Among 11 crystals that contain aluminium, we are looking for a formation energy of -1.06 eV/atom, within 0.05 eV/atom, calculating one candidate after another with r2SCAN in the unnamed plane-wave code. Earlier calculations already give the volume per atom of each candidate, listed below.

| candidate | volume per atom (Å³) |
|---|---|
| Al3CuRu2 (P4/mmm) | 13.2 |
| Al6PN5 (P31m) | 11.7 |
| TiAlWMo (F-43m) | 15.5 |
| AlGa2In3As3P3 (P31c) | 24.2 |
| AlGaAu2S4 (I-4) | 21.0 |
| Al2CO (P-6m2) | 10.4 |
| Al4GaInN6 (Cm) | 11.3 |
| AlInSbAs3 (Imm2) | 28.4 |
| Al5CuRuW (P4/mmm) | 14.1 |
| Al2InN3 (Cmc2_1) | 11.9 |
| AlCu (WC type) | 13.3 |

For crystals that contain aluminium, past results suggest that a higher formation energy usually comes with a larger volume per atom. We pick candidates with that in mind.

1. First up is Al6PN5, with a formation energy of -1.35 eV/atom.
2. To bring the value up to the target, we chose a crystal with a larger volume per atom, namely TiAlWMo at 15.5 Å³. The result is -0.16 eV/atom.
3. The straight line through the last two results reaches the target at a volume per atom of about 12.6 Å³, so Al3CuRu2, with 13.2 Å³, is next. It comes out at -0.64 eV/atom.
4. The result is above the target, so the next pick has a smaller volume per atom. That is Al2InN3, with 11.9 Å³, and it gives -1.06 eV/atom.

That does it. Al2InN3 gives -1.06 eV/atom, which meets the target of -1.06 eV/atom, after four runs in total.